# Tuning the density of states near the Fermi level of IrRu (Pmmn) by thickness of a film with (001) faces

For IrRu (Pmmn), the thickness of a film with (001) faces that gives a density of states near the Fermi level of 1.243 states/eV per atom, within 0.009 states/eV per atom, is sought with PBE calculations in Quantum ESPRESSO. Runs can be made at 4.7, 9.5, 14.2 and 19 Å and at no other settings.

Starting at 9.5 Å gives 1.427 states/eV per atom.

Too high so far. With a single run the direction is unknown, so 4.7 Å is tried next: 2.093 states/eV per atom.

Wrong direction. The next run, at 14.2 Å on the other side, gives 1.238 states/eV per atom.

That is close enough to 1.243 states/eV per atom, within tolerance, so no further run is made.